Finding the thickness of a film with (110) faces that gives InP (zinc blende) the wanted ionisation energy

Target for InP (zinc blende): an ionisation energy of 5.209 eV, within 0.008 eV. I change the thickness of a film with (110) faces and calculate each setting with PBEsol+D3(BJ) in PySCF 2.15.1. I used structures relaxed beforehand with PBE. My runs have to be done at one of 4.2, 8.4, 12.6 and 16.8 Å.

I started at 4.2 Å and got 5.475 eV. My starting point was already at the end of the range, and the result there was too high. That leaves only one direction to go, so the next run was 8.4 Å, which gave 5.264 eV. The last step went the right way but not far enough, so I went further, to 16.8 Å. It gives 5.187 eV. The target lies between the results at 8.4 Å and 16.8 Å, so I tried 12.6 Å, which lies between them. It gives 5.208 eV. That matches 5.209 eV within tolerance. Done.

All runs from this entry, in the order I carried them out, are in the table below.

| thickness (Å) | ionisation energy (eV) |
|---|---|
| 4.2 | 5.475 |
| 8.4 | 5.264 |
| 16.8 | 5.187 |
| 12.6 | 5.208 |